For SnSe2 (single layer), the biaxial strain in its plane was sought at which the film height equals 3.004 Å, within 0.008 Å. The answer was obtained from PET-OMAD-S calculations in UPET. Calculations are restricted to the settings 0, +1.5, +3 and +6 %, and no others can be run.

A first run was made at 0 % and gave 3.167 Å. Since the first run already used an extreme setting and its value came out too high, the search could only continue in one direction. The next run was made at +3 %, which gave 3.090 Å. A straight line through the last two results gives about +6.4 % for the target. The nearest available setting is +6 %, which gave 3.008 Å. With this result the target of 3.004 Å is reached within the tolerance, and the search was ended after three runs.